Which pressure gives Ni2Pd7Sn2Sb (P-3m1) the wanted lattice parameter c

This search sought the pressure giving Ni2Pd7Sn2Sb (P-3m1) a lattice parameter c of 10.681 Å, within 0.010 Å. All runs used PBEsol with VASP 6.6.1. Runs were possible only at 0, 4, 8 and 12 GPa.

Run 1 was made at 0 GPa and gave 10.828 Å. It is known that pressure usually shortens the lattice parameters. Because the current value was too high, 4 GPa was chosen next. It gave 10.750 Å. The last two results, joined by a straight line, pointed to about 7.5 GPa. The nearest setting was 8 GPa, which gave 10.681 Å. That met the target of 10.681 Å within the tolerance, which closed the search.